### A crystal with a chosen density among crystals of three elements

The task is to find, among 10 crystals of three elements, a crystal whose density is 4.277 g/cm³ within 0.200 g/cm³. Calculations with MACE-MPA-0 in MACE treat one candidate after another. Each candidate's mean atomic mass is already available, as listed here.

```
candidate              mean atomic mass (u)
PtBiTe (P2_13)                        177.2
CoPtSi2 (Pmn2_1)                       77.5
Sc3GaO6 (R32)                          30.1
InCuO (P-42m)                          64.8
GdMg2Ni9 (R-3m)                        61.2
Zn2HgTe3 (I2_12_12_1)                 119.0
CoRu3Si8 (Pm-3m)                       48.9
ScAl3N4 (Pm-3m)                        22.7
YScO3 (P6_3/mmc)                       36.4
CoNiSi4 (P4/mmm)                       38.3
```

Within crystals of three elements, earlier results link a higher mean atomic mass to a higher density in most cases. This points the search to the next candidate.

Starting with CoRu3Si8, we obtain a density of 5.556 g/cm³.

The result is above the target. We turn to ScAl3N4, whose mean atomic mass is lower at 22.7 u, and obtain 3.995 g/cm³.

Based on a straight line through the last two values, the target lies at a mean atomic mass of approximately 27.4 u. The closest candidate not yet calculated is Sc3GaO6, at 30.1 u, and its result is 4.346 g/cm³.

That settles the search: this crystal is the one wanted.